At which share of O replaced by S does the Debye temperature of MgZn4O5 (Imm2) reach 376.6 K, within 2.0 K? Calculations with PBEsol in the unnamed plane-wave code are used to find out. Runs can be done only at 0, 40, 60, 80 and 100 %, and at no other settings.

At 40 %, the first result is 382.9 K. That is above the target, and a single run does not show which way to move, so a second run is made at 80 %. It gives 365.0 K. A straight line through the last two runs reaches the target at about 54 %. The nearest available setting is 60 %, which gives 372.8 K. No setting hits the target. 40 % and 60 % are neighbouring settings whose results bracket 376.6 K, but neither is within tolerance. The closer one is 60 %, at 372.8 K, and a straight line between the two results crosses 376.6 K at about 52 %.

Here are all the runs from above, in the order they were carried out.

```
share replaced (%),elastic Debye temperature (K)
40,382.9
80,365.0
60,372.8
```